Which of 11 crystals of two elements has a maximum zone-centre phonon frequency without LO shift of 338 cm⁻¹, within 20 cm⁻¹? The maximum zone-centre phonon frequency without LO shift is calculated for one candidate at a time with r2SCAN in the unnamed code. Previous calculations supply the mean nearest-neighbour distance for all candidates. They are listed below.

| candidate | structure | mean nearest-neighbour distance (Å) |
|---|---|---|
| Si3N4 | Fd-3m | 1.8028 |
| MnPt | CsCl type | 2.6944 |
| GaN | NiAs type | 2.1261 |
| PtSi | Pnma | 2.4172 |
| Al3W2 | I4/mmm | 2.6397 |
| VS2 | rutile | 2.2910 |
| In2Ag | antifluorite | 2.8643 |
| InS | Pnnm | 2.5248 |
| TaGe | zinc blende | 2.5170 |
| MgRu | WC type | 2.7312 |
| PaBr4 | I4_1/amd | 2.8352 |

Among crystals of two elements, a larger mean nearest-neighbour distance has in earlier results mostly gone together with a lower maximum zone-centre phonon frequency without LO shift. The search draws on this tendency. The search starts with Si3N4. The result is 981 cm⁻¹. The next candidate, MnPt, has a larger mean nearest-neighbour distance of 2.6944 Å, since the last result was too high. It gives 204 cm⁻¹. Through the two latest results we draw a straight line, which meets the target near a mean nearest-neighbour distance of 2.5406 Å. We take InS, with 2.5248 Å, and obtain 338 cm⁻¹. InS meets the target of 338 cm⁻¹ with 338 cm⁻¹, after three runs.